Using VASP and PBEsol, a series of runs was performed on Al2FeIr (Heusler) to locate the share of Al replaced by Zn at which its distance to the site's neighbours equals 2.5389 Å within 0.0005 Å. Only the following settings can be computed: 0, 6.25, 12.5 and 25 %.

At 25 %, the initial calculation yields 2.5417 Å. With the first run at the outermost setting and its value too high, only settings on the opposite side are left to consider. The next run, at 6.25 %, gives 2.5354 Å. A linear estimate from the last two results places the target near 16.7 %, so the next run is made at 12.5 %, yielding 2.5387 Å. This agrees with the target of 2.5389 Å within the tolerance, and the search ends after three runs.